I look among 14 films with (11-20) faces for one with a surface energy of 1.148 J/m², within 0.040 J/m². Each candidate is calculated separately with r2SCAN in VASP. Earlier calculations give the mean nearest-neighbour distance for each candidate, as listed here.

| candidate | crystal structure | film | mean nearest-neighbour distance (Å) |
|---|---|---|---|
| ZnHg4Te5(11-20) | R3m | 9.1 Å | 2.73 |
| Al2Cu(11-20) | CdI2 type | 5.7 Å | 2.47 |
| Ga5Sb2As2P(11-20) | R3m | 8.2 Å | 2.47 |
| HfSiC2(11-20) | R3m | 6.6 Å | 1.91 |
| Ga2BAs3(11-20) | P3m1 | 7.7 Å | 2.24 |
| GePb3C2(11-20) | P3m1 | 7.8 Å | 2.31 |
| Ga2PN(11-20) | R3m | 5.3 Å | 2.01 |
| PdSe(11-20) | NiAs type | 3.8 Å | 2.48 |
| Cd5Te4S(11-20) | R3m | 6.8 Å | 2.71 |
| Hg2TeS(11-20) | R3m | 4.4 Å | 2.56 |
| Si2GeSnC2(11-20) | P3m1 | 7.0 Å | 1.97 |
| Al2GaAsP2(11-20) | P3m1 | 7.8 Å | 2.35 |
| Ga3In2SbAs4(11-20) | R3m | 4.2 Å | 2.46 |
| GeSnTeSe(11-20) | R3m | 4.2 Å | 2.68 |

In earlier results for films with (11-20) faces, the mean nearest-neighbour distance and the surface energy mostly move in opposite directions: a larger mean nearest-neighbour distance usually means a lower surface energy. I let this guide the search.

Starting with Ga3In2SbAs4(11-20), I find 0.457 J/m².

This is too low, so I take a crystal with a smaller mean nearest-neighbour distance next: Ga2PN(11-20), whose mean nearest-neighbour distance is 2.01 Å. It gives 0.814 J/m².

Since the value is too low, I move to HfSiC2(11-20), whose mean nearest-neighbour distance is smaller at 1.91 Å. The result is 1.693 J/m².

I draw a straight line through the last two points and read off a mean nearest-neighbour distance of about 1.97 Å. Among those left, Si2GeSnC2(11-20) (1.97 Å) is nearest, and I get 1.153 J/m².

So this crystal is the one I wanted, and I stop here.